**Adjustment of pressure for a prescribed volume per atom of AlNiCu (Imma)**

Sought: the pressure that gives AlNiCu (Imma) a volume per atom of 12.142 Å³, within 0.020 Å³. All runs were made with PBEsol in VASP. No settings other than 0, 1.5, 3, 4.5 and 6 GPa were considered in the calculations.

The value obtained in the first run, at 0 GPa, is 12.248 Å³. The next run used 3 GPa, which gave 12.032 Å³. This setting was chosen on the side indicated by physics, since pressure lowers the volume per atom and the preceding value was too high. A straight line through the last two runs reaches the target at about 1.5 GPa. The nearest available setting is 1.5 GPa, which gives 12.138 Å³. This value lies within the tolerance, so the search was concluded after three runs.